I ran PBEsol in Quantum ESPRESSO to find the pressure at which MgZn4O5 (R3m) reaches a minimum direct gap of 0.968 eV. The tolerance was 0.008 eV. The settings available to me are 0, 5, 10 and 20 GPa, and nothing in between.

The first run, at 0 GPa, gives 0.919 eV. Since the first run already used a setting at the end of the range, there was nowhere to go but back. Its value had been too low. I moved to 5 GPa. That run gives 0.969 eV. That is within the tolerance, so the search stops here. By interpolation between the runs, 0.968 eV falls at about 4.90 GPa.